**Ionisation energy of SiO2 (rutile) tuned by thickness of a film with (100) faces**

Goal: an ionisation energy of 8.43 eV (within 0.01 eV) for SiO2 (rutile), to be reached by adjusting the thickness of a film with (100) faces. All runs used AM05 in SIESTA. Geometry: relaxed with PBEsol prior to the calculations recorded here. Runs were possible only at 6.3, 10.5, 14.7 and 18.9 Å.

The first run, at 10.5 Å, gave 8.50 eV. Too high. With only one point the direction was not known, so a second run followed at 6.3 Å, giving 8.66 eV. The result moved away from the target, so the setting was changed to 14.7 Å, on the other side. Result: 8.43 eV. The result lay within the tolerance, so the search stopped there.